To find which of 10 crystals of three elements reaches a minimum direct gap of 2.048 eV within 0.100 eV, the minimum direct gap is calculated for one candidate after another with revTPSS in VASP. Candidates and their formation energy, from prior calculations:

| candidate | structure | formation energy (eV/atom) |
|---|---|---|
| Al3AsP2 | P3m1 | −0.54 |
| ZrPtSi | half-Heusler | −0.99 |
| Si3Ge4Sn | P-43m | 0.07 |
| HfPbO3 | P4mm | −2.60 |
| In2AsP | R3m | −0.16 |
| Ru4Si3Ge | R3 | −0.64 |
| Al3InO6 | R3 | −2.67 |
| Si2PbC3 | P3m1 | 0.47 |
| K4CdP2 | R-3m | −0.35 |
| Rb3NbO8 | I-42m | −1.35 |

Trend from earlier results, limited to crystals of three elements: higher formation energy, mostly smaller minimum direct gap. Candidates are picked accordingly.

The search starts with K4CdP2, which gives 1.062 eV.

The value is below the target, so Rb3NbO8 comes next. Its formation energy, −1.35 eV/atom, is lower, and its result is 2.960 eV.

From the last two points, a linear estimate points to a formation energy of roughly −0.87 eV/atom. ZrPtSi, with −0.99 eV/atom, is the nearest candidate left. Its result is 1.818 eV.

After three runs, no match was found. The results so far and the rule that guided the search place the wanted formation energy between −1.35 eV/atom and −0.99 eV/atom, and no untried candidate falls in that range. The closest result was that of ZrPtSi, at 1.818 eV.